### Selection of crystals of four elements by longitudinal speed of sound

MACE-MPA-0 calculations in MACE are used to find, among 14 crystals of four elements, one with a longitudinal speed of sound of 8.52 km/s. A result within 0.10 km/s counts as a match. Candidates are calculated one by one. The mean atomic mass of each candidate is already known and listed below.

```
candidate   structure  mean atomic mass (u)
LuTaPb2O6          R3                  86.6
GaCd2CuSe4         Cm                  84.2
Pb4TeSeS2        P2/m                 137.4
CrAlWC         P6_3mc                  68.7
K2NbVO6         Fm-3m                  31.8
PtIrWMo          Pmm2                 166.8
Ba2GeSnO6      P4/mmm                  56.2
SrTi2PbO6        Amm2                  48.7
GaInBi2O6          R3                  69.8
SrCaAg4O4          C2                  62.3
AlFe6SnC2       Fm-3m                  50.5
Ca2YInSe5      Cmc2_1                  75.4
LiY3Se2S3       P-62m                  58.6
YTlSeS            R3m                 101.1
```

Among crystals of four elements, those with a higher mean atomic mass mostly have a lower longitudinal speed of sound. The search uses this as a guide.

First candidate: Ba2GeSnO6, with a longitudinal speed of sound of 6.10 km/s.

Too low. K2NbVO6 is chosen next for its lower mean atomic mass of 31.8 u. The result is 8.50 km/s.

The search ends with this crystal, after two runs. Its result is within the tolerance.